This memo reports a search for the pressure at which AlCo (CsCl type) has a volume per atom of 10.93 Å³, to within 0.03 Å³. All runs use PBEsol in Quantum ESPRESSO 7.5. Runs are available only at 0, 3, 6, 9 and 12 GPa.

The first run, at 0 GPa, gives 11.23 Å³.

The value so far is too high. Since pressure lowers the volume per atom, the next run moves to 6 GPa, which gives 10.92 Å³. That is within tolerance of the target, so the search stops here.